Tuning the uniaxial stress of SiC (R3m) through the strain along [1-100] under uniaxial stress

The aim is to find the strain along [1-100] under uniaxial stress at which SiC (R3m) has a uniaxial stress of 13.0 GPa, to within 1.0 GPa. Each run uses MACE-MPA-0 in MACE. Calculations are available only at -3, -1.5, +1.5 and +3 %.

A first calculation at -1.5 % yields -6.1 GPa. The current result is too low, and more stretching needs more tensile stress. This points to +1.5 % as the next setting. The run there gives 6.2 GPa. By a linear estimate from the two most recent runs, the target lies at about +3.2 %. At +3 %, the nearest available setting, the result is 12.4 GPa. This meets the tolerance. The search is complete.